To identify, among 9 crystals of space group I-4m2 that contain oxygen, a crystal with a mean nearest-neighbour distance of 2.013 Å to within 0.010 Å, MACE-MPA-0+D3(BJ) calculations in MACE are carried out for one candidate after another. The following table lists the known mean atomic mass of all candidates.

| candidate | mean atomic mass (u) |
|---|---|
| Ge2CO2 | 38 |
| ZrHfGe2O8 | 45 |
| ScTaSi2O8 | 34 |
| ZrHfTiSiO8 | 39 |
| Pb2CO2 | 92 |
| HfSi2SnO8 | 40 |
| Sn2CO2 | 56 |
| ZrHfSi2O8 | 38 |
| BaCu4PbO4 | 66 |

In earlier results for crystals of space group I-4m2 that contain oxygen, the mean atomic masses and mean nearest-neighbour distances have mostly risen together, a higher mean atomic mass usually meaning a larger mean nearest-neighbour distance. The selection follows this pattern.

First in line is ZrHfSi2O8, with a calculated mean nearest-neighbour distance of 1.718 Å. To raise the result, a candidate with a higher mean atomic mass is needed, and BaCu4PbO4 (66 u) is calculated next, giving 1.985 Å. This is too low, so a crystal with a higher mean atomic mass is taken next: Pb2CO2, whose mean atomic mass is 92 u. It gives 2.189 Å. After three runs, the search ends without a match. The rule that guided it, together with the values obtained, points to a mean atomic mass between 66 u and 92 u for a target of 2.013 Å, but no candidate left untried lies in that range. Of the crystals computed, BaCu4PbO4 came closest, with 1.985 Å.